This section finds the share of S replaced by P at which LaS (rock salt) has a density of 5.405 g/cm³, within 0.020 g/cm³. The runs use PBE in SIESTA 5.4.2. Values can be obtained at 0, 25, 50, 75 and 100 %, but not in between.

Starting at 50 %, the value is 5.284 g/cm³. The result is too low, but one run cannot show which way to move. A second run at 75 % gives 5.180 g/cm³.

A straight line through the last two runs reaches the target at about 21 %. The nearest setting available is 25 %. It gives 5.400 g/cm³. This lies close enough to the target of 5.405 g/cm³. The search stops after three runs.